Calculations with rev-vdW-DF2 in CP2K are used to find, among 13 crystals that contain scandium, one whose longitudinal speed of sound equals 9.8 km/s within 0.2 km/s. One candidate is calculated at a time. The mean atomic mass of each candidate is already known and is listed below.

```
candidate      structure  mean atomic mass (u)
ScPt           CsCl type                   120
Sc3GaC             Pm-3m                    43
YSc2N3              Immm                    37
ScGaN2              R-3m                    36
ScAuSn      half-Heusler                   120
ScAg           CsCl type                    76
ScZn           CsCl type                    55
CsRbNaScF6        P4/nmm                    40
ScNiSb      half-Heusler                    75
Sc2ZnPd          Heusler                    65
ScInN2              P3m1                    47
Sc2AlN3            P-3m1                    26
Sc3GaGe            Pm-3m                    55
```

In earlier results for crystals that contain scandium, the longitudinal speed of sound was mostly lower when the mean atomic mass was higher. This tendency is used to select among the candidates. The first candidate is CsRbNaScF6, with a longitudinal speed of sound of 4.3 km/s. This result is too low. A crystal with a lower mean atomic mass is therefore next. This is Sc2AlN3, with a mean atomic mass of 26 u. It gives 9.9 km/s. This crystal is the one that was sought, and the search ends here.